The aim is the strain along [010] under uniaxial stress at which Ge3SnO8 (Cmmm) has a uniaxial stress of −9.355 GPa (tolerance 0.800 GPa). Runs were done with PET-OMat-S in UPET. Only -2.4, -1.2, +1.2 and +2.4 % can be run, and nothing in between.

Starting at +1.2 % gives 3.974 GPa. The last value is too high, and more stretching needs more tensile stress. The next setting is therefore −2.4 %, with a result of −9.437 GPa. This meets the target within the tolerance. Total: two runs.